We sought the strain along a shortest lattice vector under uniaxial stress at which the mean nearest-neighbour distance of ScBiSb2Te4Se2 (single layer) reaches 2.858 Å, within 0.001 Å, using PBE calculations in VASP. Runs can be carried out only at -1.5, 0, +1.5 and +3 %, with no intermediate settings.

Starting at 0 %, we obtain 2.852 Å. So far the value is too low. It is known that stretching a crystal usually moves its atoms apart, and the search therefore continues with +3 %, for which we obtain 2.858 Å. The value is within the tolerance, which ends the search.